Here the aim is to adjust the strain along [100] under uniaxial stress until the transverse strain of ZnSb (Pbca) comes within 0.05 % of -0.49 %. Each run is a calculation with r2SCAN in the unnamed code. The calculations can be carried out only at the following settings: -2, -1, +1 and +2 %.

A first calculation is made at +1 %. The result is -0.25 %.

Our result is too high, and we use what is known to decide the next step. As a crystal that is stretched in one direction usually shrinks across it, the appropriate setting is +2 %. With it we obtain -0.49 %. This lies within the tolerance, and we stop the search at this point.